Finding the biaxial strain in the (0001) plane at which W4Te5Se3 (P3m1) has the desired volume per atom

This search concerns W4Te5Se3 (P3m1): which biaxial strain in the (0001) plane brings its volume per atom to 23.2 Å³, within 0.1 Å³? Each run is a calculation with rev-vdW-DF2 in VASP. Calculations are possible at -0.8, 0, +0.8 and +1.6 % and at no other settings.

The initial run at 0 % gives a value of 23.5 Å³.

The value obtained is too high. Physically, stretching a crystal usually gives it more volume. The search accordingly proceeds to −0.8 %, with a result of 23.2 Å³. This agrees with the target of 23.2 Å³ within the tolerance. The search stops.